Share of Bi replaced by Sb as a control on the volume per atom of LaBi (rock salt)

We want the volume per atom of LaBi (rock salt) at 33.6 Å³, within 0.1 Å³. Calculations with PBEsol in VASP 6.6.1 tell us which share of Bi replaced by Sb achieves this. We treat the settings as a discrete list: 0, 25, 50, 75 and 100 %. A run at any value outside this list is not possible.

Our first setting is 25 %. It gives 34.8 Å³.
That is too high, and one run does not show which way to go, so we try 50 %. It gives 34.4 Å³.
A linear estimate from the last two runs points to about 100 %. We run at 100 %, the closest setting we have, and get 33.5 Å³.
This result meets the target within the tolerance, and the search ends.